The question is which of 9 crystals of four elements has an effective electron mass of 0.34 mₑ, within 0.01 mₑ. I calculate the effective electron mass for one candidate at a time with SCAN in VASP. The crystal structures were relaxed beforehand with PBE. The table below lists the band gap of each candidate, taken from earlier calculations.

```
candidate   structure  band gap (eV)
YAl3PN3            Cm          1.631
Ca2ZrSnO6      P4/mmm          3.211
K4AgAuSb2        C2/m          1.271
LaYAl2O6        P-3m1          3.942
Sc4GaIn2N7       Imm2          1.514
Cs4HI2F          Cmmm          3.361
Al3Ga2InN6         Cm          2.076
LaAl2BiO6       P-3m1          2.471
SrCaZr2O6        Cmmm          3.775
```

Earlier results for crystals of four elements show that those with a larger band gap mostly have a larger effective electron mass. I use this to guide the choice of the next candidate. For the first candidate, Al3Ga2InN6, the result is 0.22 mₑ. Too low. The next candidate has a larger band gap: Ca2ZrSnO6 (3.211 eV). The result is 0.33 mₑ. This is the crystal sought. The search is complete.